At what biaxial strain in the (001) plane does the minimum direct gap of YNbSiGeS8 (I-4m2) come to 0.809 eV, within 0.005 eV? The runs below, done with PBE in the unnamed code, answer this. Keep in mind that we can run it at -3, -2, -1 and 0 %, and at no other setting.

The first run, at 0 %, gave 0.715 eV.
The first run was at one end of the available settings, and its result came out too low. That leaves only the settings on one side, so the next run used -2 %, which gives 0.783 eV.
A linear estimate from the last two runs gives about -2.8 %. The next run was therefore at -3 %, the nearest available setting, with a result of 0.809 eV.
This result is close enough to 0.809 eV, so no further runs are needed. The search took three runs in total.